The question was which of 9 vanadium-doped crystals that contain nitrogen had a substitution energy of −0.85 eV, within 0.10 eV. The substitution energy was calculated for one candidate at a time with SevenNet-l3i5 in SevenNet.

For each candidate, the distance to the site's neighbours from earlier calculations is collected in the table below.

```
candidate   crystal structure                                                             defect  mean distance to neighbours (Å)
ZrHfTiN3                 P3m1  V-doped, +3% biaxial strain in the (0001) plane, cell of 24 atoms                            2.158
TaNb2CN2                P-6m2                                          V-doped, cell of 24 atoms                            2.242
Ge3N4                    P31c                                          V-doped, cell of 28 atoms                            1.869
TiN                 rock salt                                          V-doped, cell of 32 atoms                            2.101
ScTaN2               P6_3/mmc                                          V-doped, cell of 32 atoms                            2.164
ZrHfN2                 P4/mmm                                          V-doped, cell of 32 atoms                            2.235
Zr3Hf2NbN6               P3m1                                          V-doped, cell of 48 atoms                            2.161
Ti2NbN3                I4/mmm                                          V-doped, cell of 30 atoms                            2.090
Hf5NbCN5                 P3m1                                          V-doped, cell of 36 atoms                            2.210
```

For vanadium-doped crystals that contain nitrogen, a larger distance to the site's neighbours had mostly coincided with a higher substitution energy in earlier results, so candidates were selected with this in mind.

The calculation for V-doped ZrHfN2, the first candidate, gave 2.22 eV. Since the result was too high, the next candidate was chosen with a smaller distance to the site's neighbours. This was V-doped Ge3N4 (1.869 Å), which gave −0.82 eV. This crystal met the target within the tolerance, which concluded the search after two runs.